Which biaxial strain in the (0001) plane brings the mean nearest-neighbour distance of ZrHfTeSe3 (P3m1) to 2.721 Å, within 0.001 Å? Calculations with rev-vdW-DF2, done in Quantum ESPRESSO, settle this. The available settings are -0.5, 0, +0.5 and +1 %. No other setting can be run.

First run at 0 %. Result: 2.718 Å. Result so far: too low. From physics, stretching a crystal usually moves its atoms apart. The search therefore continues with +0.5 %, which gives 2.721 Å. This is within the tolerance. The search ends.